Finding the biaxial strain in the (001) plane at which GaN (zinc blende) reaches a target density

We want the biaxial strain in the (001) plane at which GaN (zinc blende) has a density of 5.867 g/cm³, give or take 0.006 g/cm³. To find it we run PBE calculations with the unnamed code. We're limited here, because the only settings available for a run are -0.75, 0, +0.75 and +1.5 %.

First we try 0 %. That gives 5.910 g/cm³. What we have so far is too high. Physics helps here: stretching a crystal usually lowers its density. Following that, the next setting is +1.5 %, and it gives 5.829 g/cm³. From the last two runs, a straight line suggests about +0.80 %. So +0.75 % is next, being the nearest we have, and it comes out at 5.868 g/cm³. That result is within the tolerance, and the search ends.